Which of 10 films with (11-20) faces that contain tin has an electron affinity of 3.600 eV, within 0.030 eV? We calculate the electron affinity one candidate at a time with LDA in GPAW. For the structures, we relied on a prior relaxation with PBE. The table below lists the band gap for each candidate, taken from earlier calculations.

```
candidate          crystal structure              film  band gap (eV)
SnPbSeS(11-20)                   R3m             8.5 Å          0.972
SiGe4Sn(11-20)                  P3m1   6.2 Å, H-capped          1.091
Sn3Te2Se(11-20)                P-3m1             8.9 Å          0.591
CdSnSb2(11-20)                   R3m             4.7 Å          0.698
Si3Sn(11-20)                    P3m1  12.2 Å, H-capped          0.747
SnGeSiC(11-20)                  P3m1             3.7 Å          0.727
GeSnTeS(11-20)                   R3m             6.3 Å          0.585
PbSnS2(11-20)                   R-3m             8.4 Å          1.034
SnPb2SeS2(11-20)                P3m1             4.3 Å          1.330
Si3GeSn2C4(11-20)               P3m1             3.4 Å          0.829
```

In earlier results for films with (11-20) faces that contain tin, the ones whose band gap is larger mostly have an electron affinity that is smaller, so the band gap is a useful guide here.

Our first calculation is for SnPbSeS(11-20) and gives 3.828 eV. Being too high, this points towards a larger band gap. The candidate SiGe4Sn(11-20), with a band gap of 1.091 eV, gives 3.596 eV. That fits the target of 3.600 eV, so this crystal is the answer.